## Search over share of Ge replaced by Si for a chosen density of BaGe2 (I4_1/amd)

At which share of Ge replaced by Si does the density of BaGe2 (I4_1/amd) come to 4.91 g/cm³, within 0.07 g/cm³? Calculations with PBEsol in GPAW 26.7.0 answer this. No values are stored for settings other than 0, 62.5, 87.5 and 100 %.

The search opens with a run at 0 %, which gives 5.73 g/cm³.

A first run at the edge of the range gave a value that was too high. Because settings remain on one side only, 87.5 % is tried next. It gives 4.50 g/cm³.

The last two runs, joined by a straight line, point to about 58 %. The nearest setting available is 62.5 %, and it gives 4.87 g/cm³.

With the target of 4.91 g/cm³ met within the tolerance, the search ends.